**Status of the search among crystals that contain sodium for a wanted band gap**

The task is to find, among 12 crystals that contain sodium, a crystal whose band gap is 4.226 eV to within 0.200 eV. Each candidate is calculated separately using Elk with LDA. The crystal structures used here had already been relaxed with PBE before I ran these calculations.

For every candidate I already have the mean atomic mass, given in this table.

```
candidate     structure  mean atomic mass (u)
NaAgSn         P6_3/mmc                    83
NaLiTiCu2Se4      P-42m                    58
NaHF2              R-3m                    15
NaLaO2             R-3m                    48
NaAgHI             P4mm                    65
CsNaHI             P4mm                    71
NaLi3TiSe4        P-43m                    45
NaCl          rock salt                    29
NaInO            P4/mmm                    51
NaAlO2             R-3m                    20
NaLiBrCl            R3m                    36
Na2InTl           F-43m                    91
```

For crystals that contain sodium, the band gap is mostly smaller where the mean atomic mass is higher, according to earlier results. This guided my choice. First I calculated NaHF2, and the band gap is 6.453 eV. Above target, so the next candidate is NaLi3TiSe4, with a higher mean atomic mass of 45 u. It gives 2.086 eV. From a linear estimate over the last two runs, the mean atomic mass should be about 30 u. The closest remaining candidate is NaCl at 29 u, which gives 4.590 eV. A straight line through the last two results puts the target at a mean atomic mass of about 31 u. Of the remaining candidates, NaLiBrCl comes nearest (36 u), and it gives 4.136 eV. With this result, I have found the crystal I was looking for, after four runs.